# Locating the strain along [111] under uniaxial stress that yields the required volume per atom in Ni3Ge (Cu3Au type)

To find the strain along [111] under uniaxial stress giving Ni3Ge (Cu3Au type) a volume per atom of 11.08 Å³ (tolerance 0.01 Å³), a series of r2SCAN calculations was carried out in VASP 6.6.1. The settings open to calculation are limited to -0.8, 0, +0.8 and +1.6 %.

The initial calculation, at 0 %, returns 11.04 Å³. At this stage the result is too low. It is known that stretching a crystal usually gives it more volume, so the search moved to +0.8 %, which gave 11.08 Å³. This lies within the tolerance, so the search ends here.